For Ta2Ni3 (P4/nmm), the thickness of a film with (100) faces required to bring the density of states near the Fermi level to 0.870 states/eV per atom, within 0.020 states/eV per atom, was established by a series of PBEsol calculations with the unnamed code. The search is limited to the values 4.7, 6.3, 7.8 and 9.4 Å, at which calculations can be performed.

At 4.7 Å, a value of 1.266 states/eV per atom was obtained. The first run sat at the edge of the available settings and exceeded the target. The search therefore moved inward to 7.8 Å, where the result was 0.994 states/eV per atom. The direction of the last step was correct, but a larger change was needed. At 9.4 Å, a value of 0.871 states/eV per atom was found. The target of 0.870 states/eV per atom is thus met within the tolerance, and the search was concluded after three runs.